We look for the share of As replaced by Te that gives WMoAs2P2 (Cm) a distance to the site's neighbours of 2.5889 Å, to within 0.0200 Å, using r2SCAN in VASP. The setup allows runs at 0, 8.33, 12.5 and 25 % and at no other settings.

At 12.5 % the calculation returns 2.6448 Å. That is too high, and one run does not show which way to go. A second run at 0 % gives 2.5322 Å. A straight line through the last two runs reaches the target at about 6.3 %. The nearest available setting is 8.33 %, and it gives 2.6365 Å. Neither 0 % nor 8.33 % gives a result within the tolerance of the target value, although 2.5889 Å lies between them and the two settings are neighbours. 8.33 % is closer, at 2.6365 Å. Drawing a straight line between the two results, the target falls at about 4.5 %.